For MoS2 (P6_3/mmc), we search for the number of layers that yields a band gap of 1.63 eV within 0.03 eV, running HSE06@PBE calculations in GPAW 26.7.0. The crystal structures rest on a relaxation with rVV10, carried out before the present calculations. We restrict the runs to 1, 2, 3 and 4 layers, and no intermediate settings are computed.

Starting at 1 layer, we find 2.25 eV.

With the first run at the edge of the range and its value too high, every remaining candidate lies on one side. The search turns to 3 layers and obtains 1.61 eV. With this result inside the tolerance, the search concludes.